Using PBEsol in the unnamed code, we calculate the Young's modulus of 14 crystals that contain arsenic one at a time until one reaches 71 GPa, within 4 GPa.

The table lists the volume per atom of every candidate, taken from earlier calculations.

| candidate | structure | volume per atom (Å³) |
|---|---|---|
| Ga5As2P3 | Imm2 | 21.083 |
| AlB5As2P4 | Cm | 13.546 |
| AlIn5Sb3As3 | P3m1 | 30.381 |
| AlGa3As2P2 | Pm | 21.416 |
| Ga3SbAs2 | P3m1 | 24.619 |
| RbKAs2F12 | P-1 | 15.186 |
| Al2In4SbAs4P | P1 | 26.727 |
| Al2In3As5 | Imm2 | 25.849 |
| K4CdAsP | R3m | 36.243 |
| Ga3InSb2As2 | P3m1 | 26.973 |
| RbLuAsI | R3m | 32.871 |
| Al4SbAs2P | Cm | 23.657 |
| Th4As3P | Im-3m | 22.945 |
| AlInAsP | Pmm2 | 23.988 |

Earlier results for crystals that contain arsenic show that those with a larger volume per atom mostly have a lower Young's modulus. We use this to guide the choice.

We begin the search with RbLuAsI and obtain 41 GPa. The value is too low. Next comes AlIn5Sb3As3, whose volume per atom of 30.381 Å³ is smaller, and it gives 60 GPa. Linear estimate: a volume per atom of about 28.939 Å³. Among the remaining crystals, Ga3InSb2As2 (26.973 Å³) comes nearest, and its result is 78 GPa. The three runs do not produce a match. We expect the wanted crystal to have a volume per atom between 26.973 Å³ and 30.381 Å³, based on the results so far and the guiding rule, yet no untried candidate falls between these values. The closest result remains 78 GPa, for Ga3InSb2As2.